Let's find, for Pt2Ge (P6_3/mmc), the pressure at which the volume per atom is 15.17 Å³, allowing 0.02 Å³ either way. The calculations are done with PBEsol in Quantum ESPRESSO. Before guessing, remember that the setting can only be 0, 1.5, 3, 4.5 and 6 GPa, because those are the runs we are able to do.

We start at 6 GPa and get 14.77 Å³. So far the result is too low. We know that pressure lowers the volume per atom. That points us to 3 GPa, which comes out at 15.00 Å³. The last step helped, but only partly, so we push on to 1.5 GPa and get 15.12 Å³. We moved toward the target but fell short. Continuing in the same direction to 0 GPa gives 15.24 Å³. Neither 0 GPa nor 1.5 GPa gets within the tolerance, even though 15.17 Å³ lies between their results and they are neighbouring settings. So no setting fits. 1.5 GPa is the nearer one at 15.12 Å³, and a straight-line estimate gives about 0.9 GPa.